The formation energy of crystals that contain carbon: finding a suitable crystal

Which of 12 crystals that contain carbon has a formation energy of -0.900 eV/atom, within 0.060 eV/atom? To answer this, we calculate the formation energy of one candidate after another with r2SCAN in GPAW. Earlier calculations provide the volume per atom for every candidate. These values are collected below.

| candidate | volume per atom (Å³) |
|---|---|
| NbV2CN2 (Pm) | 10.3 |
| HfSnC2 (P-4m2) | 16.1 |
| Ta3NbCN3 (Cm) | 13.2 |
| Ta2VC3 (P-3m1) | 10.5 |
| NbSi5C6 (P3m1) | 11.0 |
| LaLuB4C4 (P4/m) | 10.7 |
| TiTaC2 (P2/m) | 10.7 |
| SiSnPbC (P3m1) | 21.5 |
| Ta4AlC3 (P6_3/mmc) | 12.8 |
| Ta2WC3 (P-3m1) | 10.9 |
| SnPb3C2 (P-3m1) | 25.1 |
| Nb3W3C5 (Cm) | 11.7 |

Among crystals that contain carbon, a larger volume per atom has mostly gone together with a higher formation energy in earlier results. We use this tendency to choose among the candidates.

For Ta2VC3, the first candidate, the formation energy is found to be -0.649 eV/atom. Since the value is too high, the next candidate should have a smaller volume per atom. We choose NbV2CN2 (10.3 Å³), which gives -0.870 eV/atom. The result matches the target of -0.900 eV/atom within the tolerance, so this is the crystal we were looking for.